We look for the strain along [001] under uniaxial stress that gives Co3NiIr2 (C2/m) a maximum atomic spin moment of 1.66 μB, within 0.01 μB, using PBE calculations in SIESTA. Before these calculations, the crystal structures were relaxed with PBEsol. The available runs cover -1.2, 0, +1.2 and +2.4 % and nothing in between.

We start at 0 % and obtain 1.63 μB. To see which way the value moves after a first result that is too low, we add a run at +2.4 % and obtain 1.69 μB. A straight line through the last two runs reaches the target at about +1.2 %. The nearest available setting is +1.2 %, which gives 1.66 μB. With the target reached within the tolerance, no further runs are needed. In total the search took three runs.